At which pressure does the band gap of SiO2 (P3_121) come to 9.56 eV, to within 0.04 eV? Calculations with G0W0@PBE in VASP are used to answer this. The structural parameters on which these values rest were obtained in an earlier relaxation with PBE. Calculations are available only at the following settings: 0, 5, 10 and 20 GPa.

The search begins at 0 GPa, where the result is 8.70 eV.

At the extreme setting used first, the value was too low. This leaves only the settings on one side to be tried. The run at 5 GPa gives 9.02 eV.

A linear estimate based on the last two results places the target near 13.4 GPa. The closest setting that can be used is 10 GPa, and it yields 9.26 eV.

Linear estimation from the two latest results suggests a setting of about 16.3 GPa. The nearest one available, 20 GPa, returns 9.54 eV.

With this result inside the tolerance, the search is complete after four runs.

The runs described above are listed below in the order in which they were carried out.

| pressure (GPa) | band gap (eV) |
|---|---|
| 0 | 8.70 |
| 5 | 9.02 |
| 10 | 9.26 |
| 20 | 9.54 |